Finding the pressure that gives HgRuP2 (R3m) the wanted density

At which pressure does the density of HgRuP2 (R3m) reach 7.8 g/cm³, within 0.1 g/cm³? We answer this with SevenNet-l3i5 calculations in SevenNet 0.13.0. We can run the calculations only at 0, 1.5, 3 and 6 GPa.

We begin with 0 GPa, which gives 7.2 g/cm³. The current value is too low. Physics tells us that pressure raises the density. On that basis we pick 3 GPa next and get 7.6 g/cm³. The last step goes the right way but not far enough, so we continue to 6 GPa. It gives 7.8 g/cm³. This lies within the tolerance, so the search stops here after three runs.